## Ti3GeO8 (P3m1): band gap against biaxial strain in the (11-20) plane

Exercise: at which biaxial strain in the (11-20) plane does the band gap of Ti3GeO8 (P3m1) reach 3.393 eV, within 0.009 eV? We answer this with PBEsol calculations in GPAW. Consider only -1, 0, +1 and +2 %, since runs at any other setting are not possible here.

We begin at 0 % and obtain 3.544 eV. The value is above the target, and a single point gives no direction. We therefore try +1 %, which gives 3.480 eV.

From the last two runs, a linear estimate gives +2.4 %. The run at the nearest setting, +2 %, yields 3.398 eV. Since this agrees with the target 3.393 eV within the tolerance, the search stops here.